# Crystals of four elements: search for a given band gap

We searched 9 crystals of four elements for one with a band gap of 4.4 eV (within 0.2 eV). Candidates were calculated one after another with r2SCAN+rVV10 in the unnamed code. The table below gives the known mean atomic mass of each candidate.

```
candidate   structure  mean atomic mass (u)
TiAlCoRu        F-43m                    59
ZrAl2PbO6         R32                    45
MgZn2Sn5O8       Pmm2                    55
Hg6Te3SeS2       Pmmm                   144
SiH9C3Cl       P2_1/m                     8
TiMoTe2S2        P3m1                    77
ZnSi4PbN2       P-6m2                    52
BaTi2PbO6        Pmm2                    54
Ti4ZnPbN2       P-6m2                    62
```

Earlier results for crystals of four elements showed that those with a higher mean atomic mass mostly have a smaller band gap. This guided the choice of candidates.

The search began with Hg6Te3SeS2. Its band gap was 0.0 eV. The value was below the target. We moved to a lower mean atomic mass and took TiMoTe2S2 (77 u), which gave 0.0 eV. The result fell short of the target, so we went to ZrAl2PbO6, whose mean atomic mass of 45 u is lower. It gave 2.4 eV. A straight line through the last two results put the target at a mean atomic mass of about 18 u. The nearest remaining candidate was SiH9C3Cl (8 u), which gave 6.4 eV. The search ended without a match. Based on the results so far and the rule that guided the search, the wanted crystal should have had a mean atomic mass between 8 u and 45 u, but none of the untried candidates fell in that range. The closest result was that of SiH9C3Cl, at 6.4 eV.